### The strain along [100] under uniaxial stress at which Ga4Sb2AsP (Pm) reaches a chosen density

The density of Ga4Sb2AsP (Pm) depends on the strain along [100] under uniaxial stress, and the task is to find the setting at which it equals 5.187 g/cm³ within 0.005 g/cm³. All calculations use PBEsol in GPAW 26.7.0. For this question, the available settings are -2.4, -1.2, 0, +1.2 and +2.4 %. Runs at any setting in between cannot be made.

The initial run is made at 0 % and gives 5.224 g/cm³. Stretching a crystal usually lowers its density, as is known from physics. With the current value too high, this fixes the side on which the next setting lies, and +2.4 % was therefore run. Its result was 5.171 g/cm³.

A straight line through the last two results reaches the target at about +1.7 %. The nearest available setting is +1.2 %, which gives 5.198 g/cm³. The target of 5.187 g/cm³ lies between the results for +1.2 % and +2.4 %, which are neighbouring settings, yet neither result falls within the tolerance. The closest is +1.2 %, with 5.198 g/cm³. A straight line between the two results reaches the target at about +1.7 %.